## Looking for a target minimum direct gap among crystals that contain silicon

Using LDA in Quantum ESPRESSO, we calculate the minimum direct gap of 16 crystals that contain silicon one by one until one comes within 0.3 eV of 4.1 eV. The structures used here come from an earlier relaxation with PBEsol. The mean atomic mass is already known for every candidate, as listed below.

| candidate | mean atomic mass (u) |
|---|---|
| SiGe (C2/m) | 50 |
| CaTiSiO5 (C2/c) | 25 |
| BaHg2Si2Se7 (Pc) | 96 |
| Si2N2O (Cmc2_1) | 20 |
| SiCO4 (P6_3mc) | 17 |
| Si3N4 (P31c) | 20 |
| Si5GeN8 (Pm) | 23 |
| LiSiBO4 (I-4) | 16 |
| CdAg2SiS4 (I-42m) | 61 |
| Li2CdSiS4 (I-42m) | 35 |
| Si4SnC5 (I-4m2) | 29 |
| SiPb6O8 (P6_3mc) | 93 |
| Si5Ge3 (P3m1) | 45 |
| Rb2SiF6 (Fm-3m) | 35 |
| Sr3TaGa3Si2O14 (P321) | 41 |
| SiGe2 (P3m1) | 58 |

For crystals that contain silicon, earlier results suggest that the mean atomic mass and the minimum direct gap tend to move in opposite directions: a higher mean atomic mass mostly means a smaller minimum direct gap. That guides which candidate to try. The first candidate is SiGe, and its minimum direct gap comes out as 0.6 eV. That is too low, so we pick a crystal with a lower mean atomic mass next: LiSiBO4, whose mean atomic mass is 16 u. It gives 7.0 eV. A linear estimate based on the last two results lands at a mean atomic mass of about 31 u. The nearest remaining candidate, Si4SnC5 (29 u), gives 1.2 eV. A straight line through the last two results puts the target at a mean atomic mass of about 22 u. Of the candidates left, Si5GeN8 comes nearest (23 u), and it gives 4.1 eV. So this crystal matches within the tolerance, and the search stops here.